Calculations with r2SCAN in the unnamed code, one candidate at a time, should find which of 13 crystals of space group P-3m1 has an effective electron mass of 0.22 mₑ within 0.03 mₑ. Earlier calculations provide the following values of the minimum direct gap for the candidates.

```
candidate   minimum direct gap (eV)
Ca2MgO3                        5.18
Ba3ZrPb2O9                     1.51
La2LuAl3O9                     4.15
Ba2SrTi3O9                     2.37
Zr2GeO6                        2.77
YGa2N3                         1.82
Lu2Ge2O5                       1.10
La2YAl3O9                      4.03
HfTiO4                         4.01
SnSiO4                         2.55
Ba3Zr2TiO9                     3.21
AlGaCu2O4                      2.65
HfSiO4                         4.36
```

Among crystals of space group P-3m1, a larger minimum direct gap mostly goes with a larger effective electron mass, as earlier results show. The search uses this to choose its candidates. The search starts with SnSiO4, whose effective electron mass comes out as 0.50 mₑ. Since the value is too high, we choose Ba3ZrPb2O9, with a smaller minimum direct gap of 1.51 eV. The calculation gives 0.24 mₑ. With this result, the search has found the crystal it needs.